My question here is simple: what share of Ge replaced by As brings the lattice parameter a of Si3Ge4Sn (Pmm2) to 3.9979 Å, give or take 0.0004 Å? To find out, I ran MACE-MPA-0 calculations in MACE. Only the following settings could be computed: 0, 6.25, 12.5 and 25 %.

I started at 25 % and got 3.9857 Å. Because I had started at an extreme setting and fallen short, there was only one direction left to go. I moved to 6.25 % and obtained 3.9978 Å. This falls within the tolerance, and I stopped there.